An ionisation energy of 9.503 eV, within 0.100 eV, is the target of this search among 13 films that contain silicon. For each candidate, the ionisation energy is obtained from a separate HSE06@PBE calculation in GPAW. The crystal structures used here had been relaxed beforehand with PBE. For each candidate, the band gap obtained in earlier calculations is shown below.

```
candidate        crystal structure                   film  band gap (eV)
Si3Ge2(100)                   C2/m       11.4 Å, H-capped           1.72
Mg2ZnSi3N6(010)                 Cm                  4.6 Å           2.35
SiO2(001)                 P4_12_12                 10.6 Å           5.54
Mg3Si3S2O7(001)                  –  7 Å, S at the surface           2.87
ZrSiO4(100)                  I-4m2                  5.6 Å           4.99
PtSiS(001)                   P2_13                 11.7 Å           1.15
HfSiO4(010)                   Cmmm                  9.8 Å           2.99
SiSnC2(110)                  I-42d                 10.1 Å           1.22
Si3Pb2C5(100)                   C2                 15.0 Å           1.43
BaSiN2(001)                   Cmce                 11.5 Å           2.95
Si5PbC6(10-10)                P31m                 14.4 Å           2.39
Si2GeN4(010)                P2_1/m                  4.5 Å           1.76
Ge2SiN4(010)                P2_1/m                  4.6 Å           1.59
```

Among films that contain silicon, earlier results show that the ionisation energy is mostly higher where the band gap is larger. The candidates are chosen with this in mind.

The search starts with ZrSiO4(100), which gives 7.149 eV.

The last result falls short of the target. A candidate with a larger band gap is therefore calculated: SiO2(001) (5.54 eV), which yields 9.518 eV.

The target is thereby met within the tolerance, and this crystal is taken as the one looked for.